Screening crystals of three elements for a given elastic constant C33

Target: an elastic constant C33 of 367.3 GPa, within 20.0 GPa. Candidates: 16 crystals of three elements. Method: PET-MAD-S 1.6 in UPET, one candidate per run.

The table lists the volume per atom of every candidate, taken from earlier calculations.

```
candidate  structure  volume per atom (Å³)
VWN           P4/nmm                 10.99
Mg5TeS4          R3m                 24.60
Hf4RuN5       I4/mmm                 11.36
HfSnS4         P-4m2                 21.83
LuCdGe        P6_3mc                 20.64
TaNbC           P3m1                 13.95
GePb3C2         P3m1                 22.97
Sc2InN3       I4/mmm                 11.76
Ag2BrF        P4/mmm                 19.85
MgZr2Ti       P4/mmm                 21.68
Li4AsF          R-3m                 13.24
Zn6Se5S         P3m1                 22.24
Zn4Te3Se         R3m                 27.06
ScTaC2      P6_3/mmc                 11.75
Cs3IBr2        P-6m2                 51.54
Lu2InN3       I4/mmm                 12.95
```

Previous results on crystals of three elements indicate that the elastic constant C33 is mostly lower when the volume per atom is larger. This trend directs the search. The search starts with Li4AsF, which gives 79.7 GPa. The value is too low. The candidate VWN has a smaller volume per atom, 10.99 Å³, and its result is 451.7 GPa. Too high. A crystal with a larger volume per atom is chosen, Lu2InN3 (12.95 Å³), and gives 333.1 GPa. This is too low, so the next candidate has a smaller volume per atom: Hf4RuN5, with 11.36 Å³. It gives 467.7 GPa. The value is too high. The candidate Sc2InN3 has a larger volume per atom, 11.76 Å³, and its result is 321.5 GPa. Too low. A crystal with a smaller volume per atom is chosen, ScTaC2 (11.75 Å³), and gives 357.0 GPa. With this result inside the tolerance, the crystal is identified and the search is complete after six runs.